The task is to find the strain along [001] under uniaxial stress that brings the minimum direct gap of ZrSi2Ge4SnO16 (Cm) to 2.10 eV within 0.01 eV. I use PBEsol in VASP 6.6.1 for each run. I can only carry out calculations at -2.4, -1.6, -0.8 and 0 % and at no other setting.

My first calculation is at 0 %, and the result is 2.06 eV. Starting from the extreme setting gave a value that is too low, so I move inward to -0.8 %. The result is 2.10 eV. The result lies within the tolerance, and I end the search.